**Finding a crystal with a given mean nearest-neighbour distance among crystals that contain strontium**

Calculations with PET-OMat-S in UPET 0.3.1 were used to find, among 12 crystals that contain strontium, one whose mean nearest-neighbour distance is 3.5219 Å, within 0.0600 Å. One candidate was calculated at a time. The mean atomic mass is already known for every candidate and is listed below:

| candidate | mean atomic mass (u) |
|---|---|
| SrCdSn2P4 (I-4) | 70 |
| Sr2PtS2O2 (Imm2) | 67 |
| SrYMg4 (P6_3mc) | 46 |
| Sr2PdPt3 (R-3m) | 144 |
| Sr2PdWO6 (Fm-3m) | 56 |
| SrCaLiPt (Cm) | 82 |
| SrHfO3 (P6_3/mmc) | 63 |
| BaSrBi (Imm2) | 145 |
| SrCo2SeC (I4mm) | 59 |
| Sr2CdTeS6 (I4/m) | 61 |
| Sr7Mg (P-6m2) | 80 |
| SrCuH3 (cubic perovskite) | 31 |

The candidates were chosen with the help of earlier results for crystals that contain strontium, in which a higher mean atomic mass mostly goes together with a larger mean nearest-neighbour distance. A value of 2.9445 Å was obtained for Sr2PdPt3, the first candidate. To bring the result up, BaSrBi was taken next, as its mean atomic mass of 145 u is higher. It gave 3.5435 Å. The target of 3.5219 Å is met within the tolerance, so this crystal is the one that was sought.